**Selection of a crystal from films that contain niobium for a set density of states near the Fermi level**

To identify which of 10 films that contain niobium had a density of states near the Fermi level of 0.5 states/eV per atom within 0.1 states/eV per atom, the candidates were calculated individually with PBEsol in GPAW 26.7.0. Previously calculated values of the mean nearest-neighbour distance for the candidates were as follows.

| candidate | crystal structure | film | mean nearest-neighbour distance (Å) |
|---|---|---|---|
| TaNbAl6(010) | C2/m | 3.8 Å | 2.6513 |
| Nb2C(100) | Pnma | 21.7 Å | 2.1481 |
| NbWSi2Ge2(100) | C2/m | 8.1 Å | 2.5796 |
| TiNbSi4(100) | Amm2 | 5.3 Å | 2.4883 |
| NbReGe4(100) | C2/m | 4.1 Å | 2.6435 |
| Nb2WMo2(001) | C2/m | 8.2 Å | 2.6149 |
| NbWSi4(100) | Cmmm | 6.9 Å | 2.5683 |
| Nb2Ag(001) | – | 10 Å, Ag at the surface | 2.8228 |
| TaNb(100) | Cmmm | 6.5 Å | 2.7333 |
| NbS(11-20) | WC type | 9.8 Å | 2.4733 |

Among films that contain niobium, a larger mean nearest-neighbour distance had been found mostly to go with a higher density of states near the Fermi level in earlier results. The search made use of this trend. The first candidate was Nb2Ag(001), whose density of states near the Fermi level came out as 1.0 states/eV per atom. Being too high, the result led to the choice of NbS(11-20), a crystal with a smaller mean nearest-neighbour distance of 2.4733 Å, which yielded 0.8 states/eV per atom. The value lay above the target, so the search moved to a smaller mean nearest-neighbour distance. For Nb2C(100), with 2.1481 Å, the calculation gave 0.5 states/eV per atom. This result identified the crystal that had been sought, after three runs.